You wanted to know at which biaxial strain in the (0001) plane TaNbN2 (P-6m2) has a mean nearest-neighbour distance of 2.1842 Å, to within 0.0010 Å. I ran PET-OMAD-S in UPET 0.3.1 at several settings to find out. For the setting itself, the options are limited to -2, -1, 0, +1 and +2 %.

I started at +2 %, which gave 2.2050 Å. With the current value too high, and given that stretching a crystal usually moves its atoms apart, the sensible next step was 0 %. It produced 2.1913 Å. A straight line through the last two runs reaches the target at about -1.0 %. The nearest setting available is -1 %, which gave 2.1843 Å. With that, the target of 2.1842 Å is met within the tolerance, and the search is done.